PET-OMat-S+D3(BJ) calculations in UPET are used to find the biaxial strain in the (111) plane at which Sc3InN4 (P-43m) has a density of 4.358 g/cm³, to within 0.005 g/cm³. Only the settings -1, -0.5, 0, +0.5 and +1 % are open for runs.

Initial setting 0 % gives 4.331 g/cm³.

Current value: too low. It is known that stretching a crystal usually lowers its density. This points to -0.5 % as the next setting, and it gives 4.356 g/cm³. That is near enough to 4.358 g/cm³, so the search ends after two runs.